The candidates are 11 crystals that contain niobium, and the target is a band gap of 3.573 eV, within 0.200 eV. Calculations with HSE06 in VASP treat them one at a time. Structural relaxation preceded these calculations and used PBE.

Known values of mean atomic mass for the candidates are as follows.

| candidate | structure | mean atomic mass (u) |
|---|---|---|
| Sr3MgNb2O9 | P-3m1 | 41 |
| KNbH3 | cubic perovskite | 27 |
| TaNbSe5 | Pm | 96 |
| K2TaNbO6 | Fm-3m | 45 |
| LiNbO3 | C2/m | 30 |
| NbP | rock salt | 62 |
| LiNbO3 | R3c | 30 |
| TaNb3O8 | Cmmm | 49 |
| NbAlSi2O8 | I-4m2 | 25 |
| TaNbCu2S6 | Pmc2_1 | 59 |
| LiNbSO | Pm | 37 |

Among crystals that contain niobium, a higher mean atomic mass mostly goes with a smaller band gap, according to earlier results. The search uses this trend to pick the next candidate.

For Sr3MgNb2O9, the first candidate, the result is 4.194 eV.

This is too high, so a crystal with a higher mean atomic mass is next: TaNb3O8, with 49 u. It gives 0.000 eV.

From a linear estimate, the target should correspond to a mean atomic mass of about 42 u. Next is K2TaNbO6, whose mean atomic mass of 45 u is nearest to that, giving 3.075 eV.

At this point the search is closed without a result. Its guiding rule and the values obtained so far require mean atomic mass between 41 u and 45 u. The untried candidates all lie outside this window. The nearest computed value was K2TaNbO6's, at 3.075 eV.